The question is which thickness of a film with (10-10) faces brings the density of states near the Fermi level of ScNbInC (P6_3mc) to 0.82 states/eV per atom, within 0.01 states/eV per atom. Each run uses PBEsol in SIESTA 5.4.2. The structures used here were relaxed with PBE in advance. Available settings for runs: 5.6, 8.4, 11.3 and 14.1 Å, and none in between.

Run one: 8.4 Å, with 0.77 states/eV per atom. The value falls short of the target, and the right direction is not yet clear. At 14.1 Å, the result is 0.59 states/eV per atom. That step went the wrong way. Crossing to the other side, at 5.6 Å, gives 0.82 states/eV per atom. This is within tolerance of the target, 0.82 states/eV per atom, and the search ends after three runs.

Every run described, listed in order:

```
thickness (Å)  DOS within 0.2 eV of the Fermi level (states/eV per atom)
8.4                                                                 0.77
14.1                                                                0.59
5.6                                                                 0.82
```